Goal of this workflow: a band gap of 1.105 eV (within 0.050 eV) for GaSe (P-6m2), reached by adjusting the number of layers. Each run is a PBE+D3(BJ) calculation in GPAW. The settings available for a run are 1, 2, 3 and 4 layers, and nothing in between.

Running at 2 layers first, we obtain 1.501 eV. This is too high. To find out which way the value moves, we make a second run at 1 layer and get 2.058 eV. That moved away from the target. We go the other way, to 3 layers, and get 1.252 eV. The last step went the right way but not far enough, so we go further, to 4 layers. It gives 1.116 eV. Since the value is within the tolerance, the workflow stops at this point.